## A search over biaxial strain in the (001) plane for a chosen mean nearest-neighbour distance of Co5NiPd (Cm)

This search concerned the biaxial strain in the (001) plane needed for Co5NiPd (Cm) to reach a mean nearest-neighbour distance of 2.4663 Å, within 0.0004 Å. The mean nearest-neighbour distance was calculated with PBE, using VASP. Only the settings -2, -1, 0, +1 and +2 % were available for the runs.

Starting at -2 %, the first result was 2.4746 Å. Since the first run was at the limit of the range and gave too high a value, every remaining candidate lay on one side of it. The following run used 0 % and returned 2.4705 Å. A linear estimate from the last two runs put the target at about +2.0 %, so the next run was made at the nearest available setting, +2 %. It gave 2.4664 Å. Since this fell within the tolerance, the search stopped after three runs.